The question is this. At which biaxial strain in the (001) plane does the Fermi velocity of NbGa3 (I4/mmm) reach 3.660 ×10⁵ m/s, within 0.020 ×10⁵ m/s? Calculations with LDA in FLEUR will answer it. The geometries were not relaxed with the same method. They had been relaxed with PBEsol in advance. Runs are possible at -1.5, -0.75, 0, +0.75 and +1.5 %, and at no other setting.

The first run, at +0.75 %, gives 3.386 ×10⁵ m/s.

This is too low. One run does not show which way to go. A second run is therefore made at +1.5 %. It gives 3.318 ×10⁵ m/s.

The last two runs define a straight line. It meets the target at roughly -2.27 %. The closest setting available is -1.5 %, with a result of 3.664 ×10⁵ m/s.

This is within the tolerance. No further run is needed.